Reaching a target minimum optical phonon frequency in CoSi (P2_13) by varying the biaxial strain in the (001) plane

Which biaxial strain in the (001) plane gives CoSi (P2_13) a minimum optical phonon frequency of 204.35 cm⁻¹, within 0.60 cm⁻¹? We find out by calculation with PBEsol in GPAW. Only the settings -0.5, 0, +0.5 and +1 % are open to us.

The search starts at +1 %, which gives 192.47 cm⁻¹. The first run used an extreme setting. Its value is too low. Only settings on one side remain. The next run uses +0.5 %. It gives 197.31 cm⁻¹. Draw a straight line through the last two results. It meets the target near -0.23 %. We run the nearest setting, 0 %, and get 201.33 cm⁻¹. The last two runs define a straight line. That line hits the target at roughly -0.38 %. The run at -0.5 %, the nearest setting, gives 204.77 cm⁻¹. This meets the target within the tolerance. The search took four runs.